## Matching a wanted mean nearest-neighbour distance for ZrHfO4 (Pc) by adjusting the strain along [010] under uniaxial stress

Question: at which strain along [010] under uniaxial stress does the mean nearest-neighbour distance of ZrHfO4 (Pc) reach 2.0659 Å, within 0.0010 Å? We answer it with calculations using PBE in VASP. The available settings are -2, -1, 0, +1 and +2 %. There are no runs at any other setting.

We start at -2 %. That gives 2.0610 Å.

We know that stretching a crystal usually moves its atoms apart. With the current value too low, that points to -1 %, and the run there gives 2.0664 Å.

Inside the tolerance. The search finishes after two runs.